The mean nearest-neighbour distance of crystals that contain caesium: finding a match to a target

The task: find which of 10 crystals that contain caesium reaches a mean nearest-neighbour distance of 2.15 Å, within 0.03 Å, calculating one candidate at a time with SevenNet-0 in SevenNet. The mean atomic mass of each candidate is already known:

```
candidate                   mean atomic mass (u)
Cs3ZnBr5 (I4/mcm)                          95.96
CsRb2Sn3Br9 (P-3m1)                        91.94
CsInPb2F6 (R3)                             77.61
Cs2LiInCl6 (R-3m)                          60.03
Cs2AgAsCl6 (Fm-3m)                         66.13
CsTlCl3 (cubic perovskite)                 88.73
Cs4Ga3BSe12 (P1)                           84.96
CsNaBeF4 (P6_3)                            34.41
Cs2InAuBr6 (Fm-3m)                        105.70
Cs2GeF6 (Fm-3m)                            50.27
```

The choice is guided by earlier results for crystals that contain caesium: where the mean atomic mass is higher, the mean nearest-neighbour distance is mostly larger as well. For Cs2AgAsCl6, the first candidate, the mean nearest-neighbour distance is 2.80 Å. The value is too high, so CsNaBeF4 is tried next for its lower mean atomic mass of 34.41 u. It gives 1.88 Å. Through the last two results, a straight line meets the target near a mean atomic mass of 43.72 u. Cs2GeF6, with 50.27 u, is closest of those left and gives 2.16 Å. Being close enough to 2.15 Å, this crystal ends the search.